The aim is to find the strain along [111] under uniaxial stress that gives TaC (rock salt) a transverse strain of -0.283 %, to within 0.050 %. Runs with PET-OMAD-S in UPET settle the question. Runs are available only at the following settings: -1.5, -0.75, +0.75 and +1.5 %.

At -1.5 %, the starting point, the result is 0.517 %. Going to +0.75 % is the natural next step, because the value is too high and a crystal that is stretched in one direction usually shrinks across it. The run at +0.75 % gives -0.263 %. That falls within the tolerance, which completes the search in two runs.